Target: a volume per atom of 11.064 Å³ within 0.040 Å³ for TaWMoN3 (R3). Variable: biaxial strain in the (0001) plane. Calculations: PET-MAD-S 1.6, UPET. Runs can be made only at 0, +1.5, +3 and +4.5 %.

Run 1 (0 %): 10.336 Å³.

The value is too low. Given that stretching a crystal usually gives it more volume, the appropriate next setting is +1.5 %. The run with +1.5 % gives 10.559 Å³.

The last two runs, joined by a straight line, put the target near +4.9 %. Run at +4.5 %, the closest available: 11.038 Å³.

This is within the tolerance, and the search ends.